Tuning the density of LiNbO2 (P6_3/mmc) by biaxial strain in the (0001) plane

The density of LiNbO2 (P6_3/mmc) should come to 5.550 g/cm³, within 0.010 g/cm³. I search over the biaxial strain in the (0001) plane, with PBE in VASP. I have no settings other than -1, -0.5, 0, +0.5 and +1 % to work with.

The first run, at 0 %, gives 5.640 g/cm³. The value so far is too high. Since stretching a crystal usually lowers its density, I moved to +0.5 %, which gave 5.593 g/cm³.

A straight line through the last two runs reaches the target at about +0.96 %. The nearest setting available is +1 %, which gives 5.545 g/cm³. That meets the target of 5.550 g/cm³, and I end the search.